Search for the share of S replaced by Se that gives CaS (rock salt) a target lattice parameter a

The share of S replaced by Se is to be found at which CaS (rock salt) has a lattice parameter a of 5.7318 Å, within 0.0100 Å. Calculations are done with PET-MAD-S 1.6+D3(BJ) in UPET. Only the settings 0, 25, 50, 75 and 100 % can be used for runs.

First, 75 % is tried, giving 5.8457 Å. Too high. Since one run does not show which way to go, 50 % is tried next and gives 5.7871 Å. A straight line through the two latest results meets the target at about 26 %. The setting 25 % is taken as nearest and gives 5.7290 Å. The target of 5.7318 Å is met within the tolerance. The search is complete after three runs.